Task: find the pressure at which the density of HfVSiC (R3m) reached 8.51 g/cm³, within 0.05 g/cm³. Calculations were run with PBEsol in CP2K. Only the settings 0, 5, 10 and 20 GPa were available for runs.

The series began at 20 GPa, with a result of 9.23 g/cm³. Since the value was too high and pressure raises the density, the setting was moved to 5 GPa. That run gave 8.64 g/cm³.

A linear estimate placed the target at about 1.7 GPa. The run was made at 0 GPa instead, as the nearest possible setting, and gave 8.41 g/cm³. Neither 0 GPa nor 5 GPa gave a result within the tolerance, although the target of 8.51 g/cm³ fell between them and no setting lay between the two. The nearest result was 8.41 g/cm³, from 0 GPa. Interpolating linearly between them gave an estimate of about 2.2 GPa.

Runs, in the order made:

| pressure (GPa) | density (g/cm³) |
|---|---|
| 20 | 9.23 |
| 5 | 8.64 |
| 0 | 8.41 |